This section follows a search for the strain along [0001] under uniaxial stress at which the transverse strain of YScAlN3 (P3m1) equals -0.170 % within 0.040 %, using PBEsol in Quantum ESPRESSO. We cannot choose the setting freely, because runs are possible only at -2, -1, +1 and +2 %.

We start at -1 % and obtain 0.201 %.

Our current result is too high. We know from physics that a crystal that is stretched in one direction usually shrinks across it. This points to +1 % as the next setting, and the calculation gives -0.191 %.

This is within the tolerance of the target, so the search ends here.

Interpolating between the calculated points gives about +0.89 % as the setting for exactly -0.170 %.